For WMoSe4 (single layer), we search for the biaxial strain in its plane that brings the ionisation energy to 5.274 eV within 0.010 eV. Each run is a PBE calculation in GPAW. Keep in mind that calculations can be run only at -2, -1, 0, +1 and +2 %, so the answer has to be one of these settings.

At 0 %, the first calculation gives 5.220 eV. This is too low, and one run does not tell us which way to go, so a second run is made at -1 %. It gives 5.171 eV. A straight line through the last two runs reaches the target at about +1.1 %. The nearest available setting is +1 %, which gives 5.269 eV. This meets the target of 5.274 eV within the tolerance, so no further runs are needed.